The thickness of a film with (110) faces at which AlRh (CsCl type) attains a prescribed mean nearest-neighbour distance

The question is at which thickness of a film with (110) faces the mean nearest-neighbour distance of AlRh (CsCl type) reaches 2.571 Å, within 0.001 Å. It is answered by calculations with MACE-MPA-0 in MACE 0.3.16. At settings other than 6.4, 8.5, 10.6 and 12.7 Å, no runs could be done.

A first run is made at 10.6 Å. It gives 2.558 Å.

As the value is too low and its dependence on the setting is not yet known, a second calculation is performed at 8.5 Å. It yields 2.563 Å.

The last step went in the right direction but not far enough. The next run is at 6.4 Å, further along, and gives 2.572 Å.

Since this value satisfies the tolerance, the search terminates after three runs.